Which of 14 crystals of three elements has a Debye temperature within 20.0 K of 414.8 K? Candidates are calculated one by one with PW91 in SIESTA. The table lists the mean nearest-neighbour distance of each candidate, taken from earlier calculations.

```
candidate     structure  mean nearest-neighbour distance (Å)
Al3P2N            I-4m2                                 2.19
LaZnPt2          P4/mmm                                 2.84
Cd2SeS             P3m1                                 2.59
MgZn2N2           P-3m1                                 2.11
Li2MgPb        P6_3/mmc                                 2.88
MgCdTe2            P3m1                                 2.85
Al4As3P              Cm                                 2.44
Li2ZrTi            Imma                                 2.93
HfNiSi     half-Heusler                                 2.51
GaAlSb2            P3m1                                 2.70
TaInO2            P-6m2                                 2.21
Cd2SeS              R3m                                 2.60
Li2InNi           F-43m                                 2.69
MgSiN2            I-42d                                 1.86
```

The candidates are crystals of three elements. For such crystals of three elements, earlier results link a larger mean nearest-neighbour distance with a lower Debye temperature in most cases. The choice relies on this link.

1. The first candidate is Al3P2N, with a Debye temperature of 601.6 K.
2. Above target. Next is HfNiSi, chosen for its larger mean nearest-neighbour distance (2.51 Å), with the result 411.6 K.

This crystal is the one that was looked for, and the search ends here.